Among 14 crystals that contain calcium, which one has a volume per atom of 9.63 Å³, within 1.00 Å³? We calculate the volume per atom one candidate at a time with LDA in GPAW. For every candidate the mean atomic mass is already known, and here it is:

```
candidate          structure  mean atomic mass (u)
Ca4SiI2Br2             P-42m                  66.9
Ca3Ga                  Fm-3m                  47.5
BaCa2Sb2               P-3m1                  92.2
Ca2ZnWO6                I4/m                  42.5
CaZr2PbO6               Pmm2                  52.6
CaHg2Sb2               P-3m1                 137.0
CaLiF3      cubic perovskite                  20.8
CaNi2As2              I4/mmm                  61.5
Ca2Pb           antifluorite                  95.8
BaCaHf2O6                 Pm                  63.0
CaHfO3      cubic perovskite                  53.3
CaGa5                  P-6m2                  64.8
CaCeCuO4                Aem2                  44.0
CaTaO3      cubic perovskite                  53.8
```

Earlier results for crystals that contain calcium show that a higher mean atomic mass mostly goes with a larger volume per atom, and we use that to pick the next candidate.

Beginning with CaZr2PbO6, we get a volume per atom of 13.65 Å³. We're above the target, so we pick Ca2ZnWO6, whose mean atomic mass of 42.5 u is lower. That gives 11.19 Å³. The result is too high, so a crystal with a lower mean atomic mass comes next: CaLiF3, with a mean atomic mass of 20.8 u. It gives 9.69 Å³. The result for CaLiF3 is 9.69 Å³, close enough to 9.63 Å³, and that took three runs in total.